Matching a prescribed mean nearest-neighbour distance within crystals of space group F222

This section identifies which of 11 crystals of space group F222 has a mean nearest-neighbour distance of 2.4726 Å, within 0.0070 Å. The mean nearest-neighbour distance is calculated for one candidate at a time with LDA in VASP. The table below lists the candidates together with their known mean atomic mass.

```
candidate,mean atomic mass (u)
TiVSi4,35.2
TaNbSi4,64.4
ZrNiSi2Ge2,58.6
TiTaSi2Ge2,71.7
TaNiSi2Ge2,73.5
TiVSi2Ge2,50.0
ZrTaSi4,64.1
VWSi4,57.9
VNiSi2Ge2,51.8
TiTaSi4,56.9
HfTaSi4,78.6
```

Earlier calculations on crystals of space group F222 indicate that mean atomic mass and mean nearest-neighbour distance mostly rise together: a higher mean atomic mass usually accompanies a larger mean nearest-neighbour distance. The candidates are chosen accordingly.

TaNiSi2Ge2 is taken first and gives 2.6576 Å. The value lies above the target. The search therefore moves to TiVSi4, with a lower mean atomic mass of 35.2 u, and obtains 2.4716 Å. With its result inside the tolerance, this crystal is the one sought, and no further candidates are examined.